The goal is a crystal with a minimum optical phonon frequency of 98.6 cm⁻¹, within 2.0 cm⁻¹, from among 12 crystals of space group Pmc2_1 that contain germanium. Each candidate is computed separately using PET-OMat-S in UPET 0.3.1.

Earlier calculations give the bulk modulus for every candidate. The values are as follows.

| candidate | bulk modulus (GPa) |
|---|---|
| Pd2SiGe | 132.79 |
| ZrPdGe2 | 112.57 |
| PdPtGe2 | 131.88 |
| NiRuGe2 | 157.66 |
| TiPtGe2 | 122.59 |
| Ta2SiGe | 186.31 |
| NiIrSiGe | 168.77 |
| VWGe4 | 143.88 |
| PdIrGe2 | 147.14 |
| Ni2SiGe | 147.77 |
| Hf2SiGe | 138.37 |
| NiPtSiGe | 149.54 |

Earlier results for crystals of space group Pmc2_1 that contain germanium show that those with a higher bulk modulus mostly have a higher minimum optical phonon frequency. This guides the choice.

The search starts with VWGe4, which gives 92.0 cm⁻¹.

Since the value is too low, the search moves to a higher bulk modulus. NiPtSiGe, with 149.54 GPa, gives 79.1 cm⁻¹.

The result for NiPtSiGe moved away from the target, against the rule of thumb. The bulk modulus is evidently not all that counts. The search continues. A value below the target calls for a higher bulk modulus. The choice is NiIrSiGe, whose bulk modulus is 168.77 GPa, and its result is 96.8 cm⁻¹.

The target was 98.6 cm⁻¹. This crystal meets it within the tolerance, so the search stops here.